Question: at which biaxial strain in the (001) plane does the strain normal to the plane of ZrTiPb2O6 (Pmm2) reach 0.777 %, within 0.200 %? We answer it with calculations using SCAN in VASP. The available settings are -1, -0.5, +0.5 and +1 %. There are no runs at any other setting.

At +1 %, the result is -1.470 %. Current value: too low. The physics says that a crystal that is stretched in a plane usually gets thinner across it, so the next setting is +0.5 %, and it yields -0.694 %.

A linear estimate from the last two runs gives about -0.45 %. The closest available setting is -0.5 %, and it gives 0.852 %. That is within the tolerance, so the search stops here.